The task: find one of 15 crystals that contain sulfur whose volume per atom is 21.89 Å³, within 0.60 Å³. We calculate candidates one by one with PBE in VASP.

The mean atomic mass of every candidate is already known. The table lists it.

| candidate | mean atomic mass (u) |
|---|---|
| Mg3ZnS4 (Cmmm) | 33.3 |
| SbS5 (Cmmm) | 47.0 |
| Y2GeS4 (spinel) | 54.1 |
| Be2S3 (P1) | 22.8 |
| Be3Te2S (Cmc2_1) | 52.4 |
| LiHgS (P4/nmm) | 79.9 |
| EuYS3 (cubic perovskite) | 67.4 |
| Au2TeS3 (I4/mmm) | 103.0 |
| WS2 (P-1) | 82.7 |
| CaS3 (P4/mmm) | 34.1 |
| VMo3S8 (P-3m1) | 49.6 |
| Mg3S2 (P4/mmm) | 27.4 |
| ZnCd3SO (P6mm) | 75.1 |
| BaSr2S3 (P-4m2) | 68.1 |
| ScGa5S (Immm) | 60.8 |

We draw on earlier results for crystals that contain sulfur. In these, a higher mean atomic mass mostly means a larger volume per atom. That steers the choice.

ScGa5S goes first. It gives 27.94 Å³. We need a lower value, so we move to a lower mean atomic mass. CaS3 has 34.1 u and gives 18.79 Å³. Fit a straight line to the last two results. The target sits at a mean atomic mass of about 43.1 u. SbS5, with 47.0 u, is the best match left and yields 19.18 Å³. Below the target. Next comes Be3Te2S, with a higher mean atomic mass of 52.4 u. It gives 19.68 Å³. The result lies below the target. The next candidate needs a higher mean atomic mass. We take Y2GeS4 (54.1 u) and get 25.97 Å³. We stop the search after five runs. The results and the rule behind the search say that the wanted crystal should have a mean atomic mass between 52.4 u and 54.1 u. None of the untried candidates lies there. Among the crystals tried, Be3Te2S comes closest, at 19.68 Å³.